The question was which of 10 films that contain tin would give a surface energy of 0.941 J/m², with a tolerance of 0.030 J/m². Candidates were calculated one after the other with PBE in the unnamed plane-wave code.

The mean nearest-neighbour distance of each candidate was already known from earlier calculations and is listed below.

| candidate | crystal structure | film | mean nearest-neighbour distance (Å) |
|---|---|---|---|
| VSn2(010) | Fddd | 9.5 Å | 2.65 |
| Cu3AuSn4(010) | C2/m | 10.7 Å | 2.63 |
| Mg2SnO4(100) | Pbam | 7.8 Å | 2.00 |
| GeSn4C3(11-20) | R3m | 3.8 Å | 2.16 |
| AuPtSn2(11-20) | P-3m1 | 8.6 Å | 2.73 |
| TaSi2SnC2(11-20) | P3m1 | 4.7 Å | 2.00 |
| Si6Ge2SnC3(010) | Cm | 16.2 Å | 2.04 |
| La2NiSnO6(010) | P2_1/c | 5.8 Å | 2.08 |
| Sr2HfSnO6(100) | I4/m | 5.8 Å | 2.10 |
| LiNi2Sn(110) | Heusler | 6.4 Å | 2.48 |

Previous results for films that contain tin pointed to a lower surface energy in those with a larger mean nearest-neighbour distance, and this served as the guide for the search.

Si6Ge2SnC3(010) was taken first, and its surface energy came out at 1.164 J/m². With the result too high, we chose GeSn4C3(11-20), whose mean nearest-neighbour distance of 2.16 Å was larger. Its calculation gave 0.716 J/m². Drawing a straight line through the last two results gave a mean nearest-neighbour distance of about 2.10 Å for the target. We chose Sr2HfSnO6(100), whose mean nearest-neighbour distance of 2.10 Å was nearest among those left, and obtained 0.946 J/m². This was the crystal we had been looking for, and the search ended there.